The aim is to find the pressure giving Ba2ZrTiO6 (P4/mmm) a lattice parameter c of 4.1085 Å, accurate to 0.0060 Å. Each run is a PBE calculation in Quantum ESPRESSO 7.5. The runs are restricted to 0, 4, 8 and 16 GPa. No other settings can be used.

Starting at 0 GPa, the result is 4.1545 Å. The current value is too high. It is known that pressure usually shortens the lattice parameters, so 8 GPa is the sensible next step. The run at 8 GPa gives 4.0892 Å. A straight line through the last two runs reaches the target at about 5.6 GPa. The nearest available setting is 4 GPa, which gives 4.1200 Å. Since 4 GPa and 8 GPa are next to each other among the settings and the target of 4.1085 Å lies between their results, there is nothing further to try. Neither is within the tolerance. The nearer result is 4.1200 Å, for 4 GPa, and a straight line between the two reaches the target at about 5.5 GPa.

All of the runs above are collected in the following table, in the order in which they were made.

```
pressure (GPa)   c (Å)
0               4.1545
8               4.0892
4               4.1200
```